Task: tune the share of Pt replaced by Pd until Pt4Si3Ge (Pm) has a density of 12.4 g/cm³, within 0.2 g/cm³. All runs are PBE in VASP. The available settings are limited to 0, 25, 50, 75 and 100 %, and the answer must be sought among these.

The first run, at 25 %, gives 11.2 g/cm³. Below target. A second run at 75 % should show the direction. It gives 9.0 g/cm³. Wrong way. A run at 0 %, on the opposite side, gives 12.3 g/cm³. That is within the tolerance, so the search stops here after three runs.